Which biaxial strain in the (010) plane gives SnSiO4 (Cmmm) the minimum direct gap I want

At which biaxial strain in the (010) plane does the minimum direct gap of SnSiO4 (Cmmm) reach 4.614 eV, within 0.030 eV? I answered this with G0W0@LDA calculations in ABINIT. I used structures that had already been relaxed with PBEsol. The only settings available for runs are -1, -0.5, 0, +0.5 and +1 %.

First run: 0 %, result 4.279 eV.

Since the result is too low and I could not yet tell which way to move, I tried +1 %: 3.960 eV.

The linear estimate from the last two points is about -1.05 %. I ran the closest available setting, -1 %, and got 4.603 eV.

This lies within the tolerance, which ends the search after three runs.